Here there are 13 films with (11-20) faces, and the goal is the one whose surface energy comes to 0.361 J/m², within 0.050 J/m². Each candidate is calculated separately with SevenNet-l3i5, using SevenNet. Each candidate's mean nearest-neighbour distance is already known from earlier calculations, and the table below lists them:

| candidate | crystal structure | film | mean nearest-neighbour distance (Å) |
|---|---|---|---|
| Ga3SbAsP(11-20) | P3m1 | 8.1 Å | 2.439 |
| HfMoN2(11-20) | P-6m2 | 4.5 Å | 2.049 |
| AlGa2As3(11-20) | P3m1 | 6.1 Å | 2.460 |
| NiBi(11-20) | NiAs type | 6.2 Å | 2.638 |
| TaSiC2(11-20) | P3m1 | 8.0 Å | 1.911 |
| NaBiTe2(11-20) | R-3m | 9.0 Å | 2.984 |
| AlInSbP(11-20) | R3m | 4.2 Å | 2.476 |
| TaNbC2(11-20) | P-6m2 | 9.1 Å | 2.181 |
| GeSn2C(11-20) | P3m1 | 7.9 Å | 2.319 |
| SiC3(11-20) | R3m | 7.1 Å | 1.598 |
| Al4AsP3(11-20) | R3m | 9.8 Å | 2.367 |
| TiSiC2(11-20) | P3m1 | 9.7 Å | 1.884 |
| GaAlSb2(11-20) | P3m1 | 4.4 Å | 2.635 |

Among earlier results for films with (11-20) faces, those with a larger mean nearest-neighbour distance mostly have a lower surface energy, so that is what guides the choice here.

First up is Al4AsP3(11-20), which gives 0.811 J/m². We're above the target, so we pick GaAlSb2(11-20), whose mean nearest-neighbour distance of 2.635 Å is larger. That gives 0.389 J/m². With that result, close to 0.361 J/m², this crystal is the one the search was looking for.